## Worked example: choosing among crystals of space group Pm by effective electron mass

We want to find, among 12 crystals of space group Pm, a crystal with an effective electron mass of 0.417 mₑ, allowing 0.030 mₑ either way. The effective electron mass is calculated one candidate after another with r2SCAN in VASP. The band gap of every candidate is already known from earlier calculations, and the values are collected in the following table.

```
candidate,band gap (eV)
Cd2Ag4GeSnS8,0.885
Al6Sb3As2P,1.010
Cd10Te3Se5S2,0.728
SiGe2SnO8,2.586
ScIn3N4,1.045
Si3CN4,1.309
AlGa4In3N8,1.146
Mg4ZnCdO6,3.166
Zr2As3S12N,1.098
Cs4ZnHgCl8,3.534
ZrSiGe2O8,2.113
B4PN3,1.303
```

To guide the choice, we use what earlier results for crystals of space group Pm show, namely that a larger band gap usually comes with a larger effective electron mass. The first candidate is Si3CN4, and its effective electron mass comes out as 0.525 mₑ. We are above the target and therefore move to a smaller band gap. For Cd2Ag4GeSnS8, at 0.885 eV, we find 0.151 mₑ. The straight line through the two latest results meets the target at a band gap of about 1.187 eV. Among the remaining crystals AlGa4In3N8, with 1.146 eV, is closest, and its result is 0.138 mₑ. Contrary to our rule of thumb, AlGa4In3N8 takes us further from the target. Clearly the band gap does not decide everything, and the search goes on. Since the result is too low, we choose B4PN3, whose band gap of 1.303 eV is larger. The calculation gives 0.427 mₑ. This time we obtain 0.427 mₑ for B4PN3, which meets the target after four runs.